MoN (P6_3mc): strain along [1-100] under uniaxial stress required for a target volume per atom

The task is to find the strain along [1-100] under uniaxial stress that brings the volume per atom of MoN (P6_3mc) to 10.058 Å³, within 0.005 Å³, with PET-MAD-S 1.6 calculations in UPET. Calculations are available only at -3, -2, -1 and 0 %.

The initial run at -2 % yields 9.997 Å³.

The result is too low, and because stretching a crystal usually gives it more volume, the search moves to 0 %, where the value is 10.060 Å³.

The result meets the target of 10.058 Å³ within the tolerance, so the search stops here.